Pressure and the maximum zone-centre phonon frequency without LO shift of Ni2SeS (P-6m2)

The aim is to find the pressure at which the maximum zone-centre phonon frequency without LO shift of Ni2SeS (P-6m2) reaches 260.5 cm⁻¹, within 0.8 cm⁻¹. This is determined by calculations with PBEsol in VASP. No settings other than 0, 1.5, 3 and 4.5 GPa are accessible to calculation.

The search begins at 0 GPa, where the result is 244.1 cm⁻¹. The value from the first run was too low, and that run already used an extreme setting. So the search can only go one way. 3 GPa comes next and gives 255.2 cm⁻¹.

Drawing a straight line through the two latest results gives about 4.4 GPa for the target. The run is made at 4.5 GPa, the nearest available setting, and yields 260.1 cm⁻¹. This satisfies the tolerance. In total the search comprised three runs.